**Finding the thickness of a film with (001) faces that gives MgO (rock salt) a target electron affinity**

We look for the thickness of a film with (001) faces at which MgO (rock salt) has an electron affinity of 1.241 eV, within 0.010 eV, using PBEsol calculations in CP2K. Each crystal structure had been relaxed with LDA beforehand. Calculations are available only at the following settings: 6.2, 8.3, 10.4 and 12.5 Å.

We start at 6.2 Å and obtain 1.437 eV. Starting at an extreme setting gave a value above the target. The remaining candidates therefore all lie on one side, and 10.4 Å is tried next. The result is 1.268 eV. The last step did not go far enough. At 12.5 Å the result is 1.234 eV. The result is close enough to the target of 1.241 eV, and the search stops here.